The task is to find, among 11 crystals that contain nitrogen, one with a shear modulus of 108.09 GPa ± 6.00 GPa. The candidates are calculated one after another with MACE-MPA-0 in MACE. Values of formation energy, known from earlier calculations, are as follows for each candidate.

| candidate | structure | formation energy (eV/atom) |
|---|---|---|
| In6Sb2As2PN | P1 | -0.08 |
| Hf3Ge3N8 | P-6 | -0.77 |
| Zr3HfC2N2 | Cmmm | -1.41 |
| YAl4Ga3N8 | Cm | -1.03 |
| InAlN2 | P-4m2 | -0.65 |
| Al2GaN3 | Cmc2_1 | -1.15 |
| TiMo2N3 | P-6m2 | -0.76 |
| Ta3Nb2VN3 | Cm | -0.87 |
| Lu5YAl2N2 | I4/mmm | -0.99 |
| Al5AsP3N | R3m | -0.58 |
| Li2NbOsN6 | R-3 | 0.21 |

For crystals that contain nitrogen, earlier results suggest that a higher formation energy usually comes with a lower shear modulus, so the choice follows that trend.

We start with Al5AsP3N, which gives 32.65 GPa. The last value is too low. Choosing a lower formation energy leads to Al2GaN3, with a formation energy of -1.15 eV/atom, which gives 106.95 GPa. The search ends here after two runs: this crystal meets the target.